Among 9 crystals of two elements, find one with a band gap of 4.0 eV (tolerance 0.2 eV). Calculations: PBE0 in VASP 6.6.1, one candidate per run.

Candidates and their known mean atomic mass:

```
candidate	structure	mean atomic mass (u)
InP	zinc blende	72.9
MgF2	rutile	20.8
K2S	antifluorite	36.8
KCl	rock salt	37.3
CdS	zinc blende	72.2
BaS	rock salt	84.7
BaO	rock salt	76.7
TiAl	WC type	37.4
CdSe	zinc blende	95.7
```

The choice uses a trend from earlier results for crystals of two elements: where the mean atomic mass is higher, the band gap is mostly smaller. Starting with BaS: 3.7 eV. As the value fell short of the target, BaO, whose mean atomic mass is lower at 76.7 u, was calculated next and gave 4.0 eV. It matches 4.0 eV, which ends the search after two runs.